We search 11 crystals that contain barium for a minimum direct gap of 1.69 eV, with a tolerance of 0.09 eV. Candidates are calculated one by one using PBEsol in GPAW 26.7.0.

The mean atomic mass of every candidate is already known and is listed below.

| candidate | structure | mean atomic mass (u) |
|---|---|---|
| Ba2LaNbO6 | Pmm2 | 60 |
| BaAg2Se2 | P-3m1 | 102 |
| BaHfS3 | P3m1 | 82 |
| BaSi2 | Pnma | 64 |
| BaCdSbF | P4/nmm | 98 |
| Ba3SnS4 | Pm-3m | 82 |
| BaF2 | Pnma | 58 |
| BaSr2Sn3O9 | P4/mmm | 54 |
| BaLiP | P-62m | 58 |
| BaSn2PbO6 | Imm2 | 68 |
| BaInAs | P3m1 | 109 |

Earlier results for crystals that contain barium suggest a rule. Those with a higher mean atomic mass mostly show a smaller minimum direct gap, and this steers the choice.

We start with BaInAs and obtain a minimum direct gap of 0.77 eV. Since the value is below the target, the next choice is BaCdSbF, whose mean atomic mass is lower at 98 u. The result is 0.25 eV. BaCdSbF does not follow the rule of thumb: its result lies further from the target. Other factors besides the mean atomic mass matter, so we continue. Since the value is below the target, the next choice is BaHfS3, whose mean atomic mass is lower at 82 u. The result is 1.64 eV. The result matches the target of 1.69 eV, so this is the crystal sought. The search ends after three runs.